Finding the strain along [001] under uniaxial stress at which TiSiGe (F222) reaches a target volume per atom

Task: find the strain along [001] under uniaxial stress that gave TiSiGe (F222) a volume per atom of 14.883 Å³, to within 0.030 Å³. The calculations were done with PBE in VASP. Only -3, -1.5, 0, +1.5 and +3 % were open to calculation, so the answer had to be chosen from among these values.

A first run was made at 0 %. It gave 15.152 Å³. The result so far was too high. Since stretching a crystal usually gives it more volume, the next run used -3 %, which gave 14.888 Å³. This fell within the tolerance, so the search was complete after two runs.